Here I looked for the strain along [110] under uniaxial stress that gives ZrO2 (P4_2/nmc) a band gap of 6.96 eV, allowing a deviation of 0.02 eV. All runs used GLLB-SC in GPAW 26.7.0. Before these calculations, the structures were relaxed with PBEsol, which is a different method from the one used for the values here. Keep in mind that we can only run the calculations at 0, +1, +2 and +3 %, so the answer has to be one of those settings.

I started at +1 %, which gives 7.08 eV. Too high so far. To see which way the value moves, a second run was made at +3 %, with the result 6.82 eV. A linear estimate from the last two runs suggests +1.9 %. I ran the nearest available setting, +2 %, and got 6.95 eV. This result is within the tolerance, which ends the search.

Here are the same runs again as a table, in the order they were done.

```
strain (%)  band gap (eV)
1                    7.08
3                    6.82
2                    6.95
```